Finding the biaxial strain in the (001) plane that gives Ba2HfTiO6 (P4/mmm) a chosen strain normal to the plane

We want the biaxial strain in the (001) plane that brings the strain normal to the plane of Ba2HfTiO6 (P4/mmm) to 0.734 %, to within 0.090 %. Calculations with r2SCAN in the unnamed code are used to find it. Only the settings -1.5, -0.75, +0.75 and +1.5 % can be used for runs.

The search begins with a run at -0.75 %, which gives 0.450 %.

So far the result is too low, and a crystal that is stretched in a plane usually gets thinner across it. The search therefore moves to -1.5 %, on the side that corrects this, and obtains 0.923 %. No available setting meets the tolerance. The neighbouring settings -1.5 % and -0.75 % bracket the target of 0.734 %, yet both miss it. Of these, -1.5 % comes closest with 0.923 %. Interpolating linearly between their results puts the target at about -1.20 %.